At which pressure does the mean nearest-neighbour distance of AgW (CsCl type) come to 2.7238 Å, within 0.0020 Å? The question was answered with r2SCAN calculations carried out in VASP. Runs are available at 0, 3, 6, 9 and 12 GPa and at no other settings, which means the setting in question can only be one of these.

Starting at 6 GPa, the calculation gives 2.7456 Å. It is known that pressure usually brings the atoms closer together. With the current value too high, this pointed the search toward 9 GPa, and the run there gave 2.7348 Å. From a straight line through the last two runs, the target should be reached at about 12.1 GPa. The next run is therefore made at 12 GPa, the nearest setting available, and gives 2.7246 Å. This satisfies the tolerance, and the search is complete.